We next determine the biaxial strain in the (0001) plane that gives Cd8Te3Se4S (P3m1) a density of 5.373 g/cm³, within 0.006 g/cm³, through a series of PBE calculations in VASP. Runs are available at -1, -0.5, 0, +0.5 and +1 % and at no other settings.

At 0 %, the starting point, the result is 5.342 g/cm³.

The value so far is too low. Since stretching a crystal usually lowers its density, the next run moved to -0.5 %, which gave 5.373 g/cm³.

This is within the tolerance of the target value, so the search ends here after two runs.